This search concerns MnCo4Ni3 (P-4m2). We want its in-plane stress to come to -2.3 GPa, within 0.4 GPa, by choosing the biaxial strain in the (100) plane. Each setting is calculated with PBEsol in the unnamed plane-wave code. Settings in between cannot be run. The allowed settings are -1.6, -0.8, +0.8 and +1.6 %.

A first run at +1.6 % gives 3.6 GPa. Our value is too high. It is known that more stretching needs more tensile stress. This points to -0.8 % as the next setting. With -0.8 %, the value is -2.1 GPa. This result matches -2.3 GPa within the tolerance. So the search is complete.